Finding the biaxial strain in its plane at which ScAlCl6 (single layer) reaches a wanted effective electron mass

At which biaxial strain in its plane does the effective electron mass of ScAlCl6 (single layer) reach 1.610 mₑ, within 0.007 mₑ? We answer this with LDA calculations in GPAW. All structures had been relaxed with r2SCAN before these calculations. Runs can be performed at 0, +0.75, +1.5 and +3 %, but not at any intermediate setting.

We start at 0 %, which gives 1.664 mₑ. The first run used an end setting of the range and gave a value that is too high, so only settings on one side remain. We therefore continue with +0.75 %, which gives 1.627 mₑ. The trend is right but the step was too short, so we run at +1.5 % and get 1.590 mₑ. The search ends without a match. Results for +0.75 % and +1.5 %, two adjacent settings, enclose 1.610 mₑ but both miss the tolerance. We report +0.75 %, at 1.627 mₑ, as the closest, and estimate from a straight line that the target would be reached at about +1.09 %.